Which of 12 crystals that contain niobium has an effective electron mass of 0.4 mₑ, within 0.1 mₑ? The effective electron mass is calculated for one candidate at a time, with r2SCAN in GPAW. The minimum direct gap of each candidate is known from earlier calculations and is listed below.

| candidate | minimum direct gap (eV) |
|---|---|
| NbPb2BiO6 (Amm2) | 2.16 |
| NaNbN2 (R-3m) | 1.61 |
| NbFeBi (half-Heusler) | 1.50 |
| Ta3NbO10 (Pmm2) | 2.93 |
| ScNb2AlO8 (Cm) | 4.13 |
| LiNbO3 (R-3) | 4.54 |
| LuNbO4 (P2/c) | 4.07 |
| YNbO4 (P2/c) | 4.18 |
| YScTaNbO8 (P2) | 4.39 |
| TaNbAl2O8 (Cm) | 4.34 |
| NbCu3S2O2 (Cmm2) | 1.85 |
| NaNbS2 (P6_3/mmc) | 1.54 |

Earlier results for crystals that contain niobium show that those with a larger minimum direct gap mostly have a larger effective electron mass. This guides the choice of candidates.

First in line is Ta3NbO10, with a calculated value of 0.6 mₑ. To bring the value down, the search moves to a smaller minimum direct gap. With 2.16 eV, NbPb2BiO6 is chosen, and it gives 0.6 mₑ. Too high. A smaller minimum direct gap should help, so NaNbN2 (1.61 eV) comes next and yields 0.6 mₑ. The result lies above the target. The next candidate therefore has a smaller minimum direct gap: NbFeBi, at 1.50 eV, which gives 0.4 mₑ. The result is close enough to 0.4 mₑ, so this crystal is the one the search was looking for.